This memo records a search for the biaxial strain in the (001) plane at which HfTi3Si4 (Pm) reaches a volume per atom of 14.852 Å³, give or take 0.040 Å³. All runs use PBEsol in VASP. The settings open to me are -1.5, 0, +1.5 and +3 %. Nothing in between can be run.

Starting point: +1.5 %, with a result of 15.356 Å³. The value so far is too high. Since stretching a crystal usually gives it more volume, I moved to 0 %, which gave 15.096 Å³.

A straight line through the last two runs reaches the target at about −1.4 %. The nearest available setting is −1.5 %, which gives 14.851 Å³. This is close enough to the target of 14.852 Å³, and the search ends after three runs.